## Crystals that contain aluminium: selection by effective electron mass

Objective: an effective electron mass of 0.33 mₑ ± 0.01 mₑ among 10 crystals that contain aluminium. Method: revPBE in SIESTA 5.4.2, one candidate per run.

The candidates and their minimum direct gaps, as obtained in earlier calculations, are listed here.

```
candidate          minimum direct gap (eV)
YAlN2 (P3m1)                           2.3
Al2SbAs (P-4m2)                        0.8
AlGa5As6 (Cm)                          0.3
Al3Sb2As (Imm2)                        1.1
Al3As2P (P3m1)                         2.0
YScAlN3 (I4mm)                         0.6
ScAlGa2N4 (P-42m)                      2.7
ScAlAg2O4 (P-3m1)                      2.0
Al2Ga2SnO8 (C2/m)                      2.3
ZnAl2O4 (spinel)                       3.9
```

Earlier results for crystals that contain aluminium show that those with a larger minimum direct gap mostly have a larger effective electron mass. This guides the choice of candidates.

The search begins with Al3Sb2As, for which the result is 0.10 mₑ.

The result is too low. ScAlGa2N4, with a larger minimum direct gap (2.7 eV), follows and gives 0.26 mₑ.

The value falls short of the target. Next is ZnAl2O4, which has a larger minimum direct gap (3.9 eV). Result: 0.33 mₑ.

This is the crystal that was looked for, and the search ends.